The question here is which of 14 crystals that contain arsenic has a density of 7.3 g/cm³, within 0.1 g/cm³. The density is calculated with PBE in VASP 6.6.1, for one candidate at a time.

The mean atomic mass is already known for every candidate and is listed in the table below.

```
candidate	structure	mean atomic mass (u)
Al5GaAs6	Cm	54.5
Ga4BAs3	I-42m	64.3
Si3As	P6_3/mmc	39.8
GaAlAs2	P-4m2	61.6
In5Sb3As2	P2/m	108.9
SiAs3	P-3m1	63.2
Al2InAs3	Imm2	65.6
ScAl2Sb2As	P6/mmm	69.6
Ga4AsP3	Amm2	55.8
InAs	Cmcm	94.9
Sc2InSbAs2	P6/mmm	79.4
As5S	F-43m	67.8
Ga2SbAs	R3m	84.0
BiAs	P3m1	142.0
```

In earlier results for crystals that contain arsenic, the mean atomic mass and the density have mostly risen together, so that a higher mean atomic mass points to a higher density. This serves as a guide for the search. A first calculation, for Sc2InSbAs2, gives 3.2 g/cm³. The value is below the target, and the next candidate is therefore BiAs, whose mean atomic mass of 142.0 u is higher. Its result is 7.4 g/cm³. This meets the target 7.3 g/cm³ within the tolerance, and the search among the crystals concludes after two runs.